Using LDA in SIESTA, we calculate the maximum zone-centre phonon frequency without LO shift of 12 crystals that contain sulfur one by one until a value of 185.09 cm⁻¹, within 10.00 cm⁻¹, turns up.

The table below gives the known mean atomic mass of every candidate.

```
candidate  structure  mean atomic mass (u)
AgGaS2         I-42d                  60.4
TaMoS4         P-6m2                  67.5
Pb8Se7S         Pmmm                 140.2
MgCu2SiS4      I-42m                  38.5
HfS2       CdI2 type                  80.9
ZnPbS2          R-3m                  84.2
In2SeS         P-6m2                  85.2
MgPbS2          P3m1                  73.9
MgAl2S4       spinel                  29.5
NaLiS2      P6_3/mmc                  23.5
Ga2Ge2S5       P-3m1                  49.4
SnS          WC type                  75.4
```

For crystals that contain sulfur, earlier results show that the maximum zone-centre phonon frequency without LO shift is mostly lower where the mean atomic mass is higher. We let this guide the search. Candidate one: HfS2. Result: 340.40 cm⁻¹. That result is too high, so a crystal with a higher mean atomic mass comes next: Pb8Se7S, whose mean atomic mass is 140.2 u. It gives 186.10 cm⁻¹. That matches the target within the tolerance. This crystal is the one we were looking for.